### Search across films that contain vanadium for a given ionisation energy

Target: an ionisation energy of 5.17 eV, within 0.20 eV, among 10 films that contain vanadium. Candidates are calculated sequentially with PBEsol in the unnamed plane-wave code. Each candidate's band gap has already been calculated. The values are summarised in the table below.

<table>
<tr><th>candidate</th><th>crystal structure</th><th>film</th><th>band gap (eV)</th></tr>
<tr><td>Li2VO2F(110)</td><td>C2/m</td><td>7.9 Å</td><td>0.466</td></tr>
<tr><td>CsVBr3(11-20)</td><td>P6_3/mmc</td><td>7.5 Å</td><td>0.311</td></tr>
<tr><td>V2CuO6(100)</td><td>P-1</td><td>3.5 Å</td><td>0.462</td></tr>
<tr><td>ScVO4(001)</td><td>I4_1/a</td><td>7.9 Å</td><td>2.421</td></tr>
<tr><td>Mg2V2O7(110)</td><td>C2/m</td><td>10.1 Å</td><td>2.823</td></tr>
<tr><td>VTl2CS(11-20)</td><td>P-6m2</td><td>3.5 Å</td><td>0.332</td></tr>
<tr><td>Ca2VN3(001)</td><td>C2/c</td><td>17.2 Å</td><td>1.566</td></tr>
<tr><td>V2Mn2O7(110)</td><td>C2/m</td><td>5.0 Å</td><td>0.942</td></tr>
<tr><td>VSbO4(100)</td><td>I-4m2</td><td>3.9 Å</td><td>2.467</td></tr>
<tr><td>VTlO3(010)</td><td>Pbcm</td><td>16.4 Å</td><td>2.657</td></tr>
</table>

The choice of candidate is guided by earlier results for films that contain vanadium: in these, the band gap and ionisation energy mostly rise together, so a larger band gap points to a higher ionisation energy.

The calculation for VTlO3(010), the first candidate, yields an ionisation energy of 6.92 eV. The result lies above the target. We therefore move to a smaller band gap and try V2Mn2O7(110) (0.942 eV), which gives 5.83 eV. Too high. The next choice is Li2VO2F(110), whose band gap of 0.466 eV is smaller, and it yields 3.14 eV. After three runs, the workflow stops without finding a suitable crystal. The rule that guided the search, taken together with the values obtained, places the required band gap between 0.466 eV and 0.942 eV. No untried candidate lies within that interval. The nearest value came from V2Mn2O7(110), with 5.83 eV.